To find the thickness of a film with (001) faces that brings the net spin moment per atom of Fe (bcc) to 2.793 μB within 0.020 μB, a series of PBE calculations was run in FLEUR MaX-R8.1. Calculations are, however, available only at 4.3, 9.9, 15.6 and 21.3 Å, so the answer must be drawn from these settings alone.

We begin at 9.9 Å, which gives 2.532 μB. This is too low, and a single run does not show in which direction to proceed, so a second run is made at 15.6 Å. It gives 2.408 μB. The change moved the value away from the target, and 4.3 Å, on the opposite side, is tried next. This yields 2.796 μB. This agrees with the target of 2.793 μB to within the tolerance, and the search ends after three runs.

A complete record of the runs, in the order made, is given in the table below.

| thickness (Å) | net moment per atom (μB) |
|---|---|
| 9.9 | 2.532 |
| 15.6 | 2.408 |
| 4.3 | 2.796 |